Which of 8 crystals that contain aluminium has a Young's modulus of 149 GPa, within 6 GPa? We calculate the Young's modulus one candidate at a time with PBEsol in GPAW. The table below lists the volume per atom for each candidate, as known from earlier calculations.

| candidate | structure | volume per atom (Å³) |
|---|---|---|
| Al7Ru | Cmmm | 15.098 |
| Al3Cu | P-3m1 | 14.829 |
| ScAlIn2O6 | R3 | 11.315 |
| AlGa2SbAs2 | Imm2 | 24.876 |
| AlInS3 | R3c | 19.247 |
| AlGaCdTe4 | I-4 | 31.489 |
| TiAlNi2 | Heusler | 12.397 |
| CsAlF4 | I-4m2 | 19.260 |

Among crystals that contain aluminium, a larger volume per atom has mostly gone with a lower Young's modulus in earlier results, and the search uses this as a guide.

The first candidate is Al3Cu, with a Young's modulus of 97 GPa.

Below target, so we choose a smaller volume per atom. ScAlIn2O6 (11.315 Å³) gives 224 GPa.

A linear estimate based on the last two results gives a volume per atom of about 13.390 Å³. Of the remaining crystals, TiAlNi2 is closest at 12.397 Å³, and its result is 190 GPa.

In short, no crystal was found for the target of 149 GPa after three runs. Judging by the results and the search rule, the volume per atom should lie between 12.397 Å³ and 14.829 Å³, and no candidate left untried lies there. The closest so far is TiAlNi2's 190 GPa.